Search over pressure for Sc2Sn2O7 (Fd-3m). Goal: band gap 3.401 eV ± 0.010 eV. Each run uses MS2 in VASP 6.6.1. Before these calculations, all structures had been relaxed with PBEsol. The available settings are limited to 0, 3, 6 and 12 GPa.

Starting at 0 GPa, the calculation gives 3.180 eV. The first run used the setting at one end of the range, and its value came out too low. That leaves only the settings on one side, so 3 GPa is tried next. It gives 3.245 eV. From a straight line through the two latest results, the target is expected near 10.2 GPa. At 12 GPa, the nearest setting available, the result is 3.404 eV. This is within tolerance. The search ends.

Runs, in order of execution:

```
pressure (GPa)  band gap (eV)
0                       3.180
3                       3.245
12                      3.404
```